Among 9 crystals that contain oxygen, we look for one whose mean nearest-neighbour distance comes to 2.350 Å within 0.020 Å, calculating the mean nearest-neighbour distance with PBE in the unnamed plane-wave code for one candidate after another.

Each candidate's mean atomic mass is known beforehand, as the following table shows.

| candidate | mean atomic mass (u) |
|---|---|
| CsNdO2 (I4_1/amd) | 77 |
| ZrHf2Ti4SnO16 (C2) | 42 |
| Ba4Zr5PbO15 (Cmmm) | 58 |
| In2Ag3BiO6 (C2/m) | 72 |
| NaSr2Ta3O10 (P4/mmm) | 56 |
| TiVO4 (C2/c) | 27 |
| CaAlGa3O7 (P1) | 32 |
| FeSnBi2O6 (Cm) | 69 |
| GaPb2SbO6 (P4/mmm) | 70 |

Earlier results for crystals that contain oxygen show that those with a higher mean atomic mass mostly have a larger mean nearest-neighbour distance as well, and this guides the choice among the candidates.

The search starts with In2Ag3BiO6, and the result is 2.140 Å. Since the result falls short of the target, we turn to a higher mean atomic mass and take CsNdO2, with 77 u, which gives 2.349 Å. This is the crystal that was sought, and the search ends here.